For SiGe3 (P3m1), we look for the thickness of a hydrogen-capped film with (11-20) faces that gives a band gap of 1.344 eV (within 0.050 eV). Calculations with PBEsol in Quantum ESPRESSO 7.5 will tell us. Our choice is limited to 5.9, 7.9, 9.9 and 11.8 Å. Any other setting is outside what we can compute.

Our starting point is 11.8 Å. There the value is 0.845 eV. The first run sat at the edge of the available settings. Its result was too low, so every remaining candidate lies on one side. We try 9.9 Å and get 1.074 eV. Right direction, too small a step. We continue to 7.9 Å. There the value is 1.360 eV. This is within the tolerance, and the search ends. In total we made three runs.